The aim is to find the biaxial strain in the (0001) plane at which the volume per atom of GaInP2 (R3m) equals 22.44 Å³ to within 0.07 Å³. Calculations were performed with PET-OMAD-S in UPET. Within this data set, the setting takes the values -2, -1, 0, +1 and +2 % only.

The search starts at 0 %, with a result of 22.74 Å³.

The value obtained so far is too high, and stretching a crystal usually gives it more volume. The search therefore moved to -1 %, where the result is 22.43 Å³.

With this result inside the tolerance, the search is complete. It required two runs.

An interpolation between the runs gives about -0.97 % as the setting for exactly 22.44 Å³.